**Finding a crystal with a chosen substitution energy among sulfur-doped crystals**

Which of 12 sulfur-doped crystals has a substitution energy of -1.8 eV, within 0.1 eV? The substitution energy is calculated for one candidate at a time with PET-OMAD-S in UPET.

The table below lists the change in volume per atom of every candidate, taken from earlier calculations.

```json
[
  {"candidate": "TaNbMo4P6", "crystal structure": "Cm", "defect": "S-doped, cell of 24 atoms", "change in volume (%)": 0.00},
  {"candidate": "PbSe2", "crystal structure": "I4/mcm", "defect": "S-doped, cell of 24 atoms", "change in volume (%)": -0.81},
  {"candidate": "PdPtTe4", "crystal structure": "P-3m1", "defect": "S-doped, cell of 24 atoms", "change in volume (%)": -1.23},
  {"candidate": "TlMo6Se8", "crystal structure": "R-3", "defect": "S-doped, cell of 30 atoms", "change in volume (%)": -0.57},
  {"candidate": "Al2CuAgTe4", "crystal structure": "I-4", "defect": "S-doped, cell of 32 atoms", "change in volume (%)": -2.39},
  {"candidate": "AgAsPI", "crystal structure": "Pmm2", "defect": "S-doped, cell of 32 atoms", "change in volume (%)": 0.27},
  {"candidate": "InAs", "crystal structure": "rock salt", "defect": "S-doped, cell of 32 atoms", "change in volume (%)": -0.47},
  {"candidate": "MgZrSb2", "crystal structure": "R-3m", "defect": "S-doped, cell of 28 atoms", "change in volume (%)": -2.44},
  {"candidate": "Pd3P", "crystal structure": "Pnma", "defect": "S-doped, cell of 32 atoms", "change in volume (%)": 0.37},
  {"candidate": "TiSe", "crystal structure": "NiAs type", "defect": "S-doped, cell of 36 atoms", "change in volume (%)": -0.66},
  {"candidate": "Re2C", "crystal structure": "P6_3/mmc", "defect": "S-doped, cell of 24 atoms", "change in volume (%)": 2.70},
  {"candidate": "ZnSnAs2", "crystal structure": "I-42d", "defect": "S-doped, cell of 32 atoms", "change in volume (%)": -0.31}
]
```

The choice is guided by a trend seen in earlier results for sulfur-doped crystals: those with a larger change in volume per atom mostly show a higher substitution energy. The search starts with S-doped PdPtTe4, whose substitution energy comes out as 0.3 eV. Too high, so S-doped MgZrSb2 is tried next, with a smaller change in volume per atom of -2.44 %. Its result is -1.8 eV. This is the crystal the search was looking for, found after two runs.